## Which of the crystals that contain lutetium reaches the wanted band gap

Out of 10 crystals that contain lutetium, one with a band gap of 4.19 eV is sought, within 0.20 eV. Each candidate is calculated in turn with SCAN in VASP. Earlier calculations give the volume per atom for each candidate, as listed below.

```
candidate      structure  volume per atom (Å³)
LuScAl2S6         P2_1/c                 19.90
LuAuSn      half-Heusler                 23.31
LuTe             WC type                 27.02
LuScAl2Se6        P2_1/c                 23.15
LuYO3               P3m1                 13.04
LuTa2AlO8             P2                 11.22
Lu3AlC             Pm-3m                 20.78
LaLuO3              R-3c                 14.70
LuNbO4              P2_1                 11.60
LuGaO3               R3m                 12.58
```

For crystals that contain lutetium, earlier results show that the band gap is mostly smaller where the volume per atom is larger. This helps in choosing which candidate to try. The search starts with LuGaO3, which gives 1.85 eV. That is too low, so the next candidate has a smaller volume per atom: LuTa2AlO8, with 11.22 Å³. It gives 4.18 eV. That matches the target of 4.19 eV, so this is the crystal sought. The search stops here.